Tuning the minimum direct gap of YScAl2N4 (P2/m) by biaxial strain in the (001) plane

Using VASP with HSEsol, I looked for the biaxial strain in the (001) plane at which the minimum direct gap of YScAl2N4 (P2/m) came to 1.648 eV, allowing a deviation of 0.007 eV. Before these runs, the structures had already been relaxed with LDA. The calculations could only be run at -1.5, -1, -0.5 and 0 %.

The first run, at 0 %, gave 1.686 eV. The result from the first run, made at an end setting, was too high. Because no setting existed past that end, the search could only continue in one direction, and -1 % gave 1.601 eV. The last two runs, joined by a straight line, pointed to about -0.45 %. The closest setting I could use was -0.5 %, and it gave 1.645 eV. Since that was close enough to 1.648 eV, no further runs were needed.